The question is which biaxial strain in the (110) plane gives LiInO (P4/mmm) an in-plane stress of 2.02 GPa, to within 0.30 GPa. I answered it with LDA calculations in SIESTA. Runs are only available at -1.6, -0.8, +0.8 and +1.6 %.

At +1.6 % the result is 2.76 GPa. So far the result is too high. Because more stretching needs more tensile stress, the setting moves to +0.8 %, which gives 1.47 GPa. Neither +0.8 % nor +1.6 % gets within the tolerance of the target, although 2.02 GPa lies between their results and no setting exists between them. +0.8 % is closest with 1.47 GPa, and interpolating between the two gives about +1.14 %.